We want to find the biaxial strain in the (001) plane at which AlGa2As2P (Imm2) has a strain normal to the plane of -0.82 %, give or take 0.09 %. To find it, we run RPBE in GPAW. The set of possible runs is limited to -1, -0.5, +0.5 and +1 %.

So first we try -0.5 %. That gives 0.43 %.

The current value is too high. It is known that a crystal that is stretched in a plane usually gets thinner across it. Following that, the next setting is +1 %, with a result of -0.87 %.

That meets the target of -0.82 % within the tolerance. The search took two runs in total.